**Finding a target mean nearest-neighbour distance among crystals of space group R3m that contain sulfur**

The aim was to find which of 11 crystals of space group R3m that contain sulfur had a mean nearest-neighbour distance of 2.21 Å, within 0.03 Å. The mean nearest-neighbour distance was calculated for one candidate at a time with MACE-MPA-0+D3(BJ) in MACE.

The mean atomic mass was available for all candidates before the search and is shown in the following table.

| candidate | mean atomic mass (u) |
|---|---|
| Sc4ZnAs4S | 57.70 |
| As2Te2S | 87.42 |
| Bi4Te3S3 | 131.49 |
| ZnBe3Se3S | 45.17 |
| Bi2Te2S | 141.04 |
| In8SeS7 | 76.37 |
| CuSiAsS | 49.65 |
| CuSiSbS | 61.36 |
| CuSiPS | 38.67 |
| CeZrS2O2 | 54.58 |
| CuSiBiS | 83.17 |

The choice of the next candidate was guided by earlier results for crystals of space group R3m that contain sulfur: in these, a higher mean atomic mass was mostly found together with a larger mean nearest-neighbour distance.

The search began with CuSiSbS, whose mean nearest-neighbour distance came out as 2.27 Å. Since the value was too high, CeZrS2O2 was calculated next, as its mean atomic mass of 54.58 u was lower. The result was 2.36 Å. Contrary to the rule of thumb, CeZrS2O2 took the value further from the target. The mean atomic mass alone did not decide the outcome, and the search went on. Being too high, this pointed to a crystal with a lower mean atomic mass. The choice was CuSiPS, with 38.67 u, and it gave 2.17 Å. A linear estimate from the last two results placed the target near a mean atomic mass of 42.02 u. The closest remaining candidate was ZnBe3Se3S, at 45.17 u, which gave 2.20 Å. This was the crystal that had been looked for, and the search ended after four runs.